Selecting among crystals with the rock-salt structure by their lattice parameters a

Using the chgnet package at the CHGNet 0.3.0 level, I search 13 crystals with the rock-salt structure for a lattice parameter a of 5.938 Å, with a tolerance of 0.070 Å, calculating one candidate at a time.

The following table lists the mean atomic mass of all candidates, which is known beforehand.

\begin{tabular}{lr}
\hline
candidate & mean atomic mass (u) \\
\hline
GeS & 52 \\
KCl & 37 \\
CdSe & 96 \\
SiPb & 118 \\
TaB & 96 \\
YBi & 149 \\
CeTe & 134 \\
InAs & 95 \\
InSi & 71 \\
ErP & 99 \\
MnS & 43 \\
ScN & 29 \\
FeO & 36 \\
\hline
\end{tabular}

I guide the selection by a trend seen in earlier results for crystals with the rock-salt structure: a higher mean atomic mass mostly comes with a larger lattice parameter a. The first candidate is ScN, for which I obtain 4.523 Å. The result falls short of the target. I therefore choose SiPb, whose mean atomic mass is higher at 118 u, and obtain 5.969 Å. I therefore take this crystal as the one I was looking for, since its result meets the target within the tolerance. In total I made two runs.